This brief seeks the strain along [001] under uniaxial stress that brings the transverse strain of ZrTiO4 (I-4m2) to -0.483 % within 0.100 %, using CHGNet 0.3.0 in the chgnet package. Calculations are restricted to -3, -1.5, +1.5 and +3 %, with no values in between.

The search starts at -1.5 %, which gives 0.469 %. +3 % is chosen next because the value is too high and a crystal that is stretched in one direction usually shrinks across it. It gives -0.984 %. By a linear estimate the target lies at about +1.4 %. The nearest setting is +1.5 %, and it returns -0.522 %. That meets the target of -0.483 % within the tolerance, and the search stops after three runs.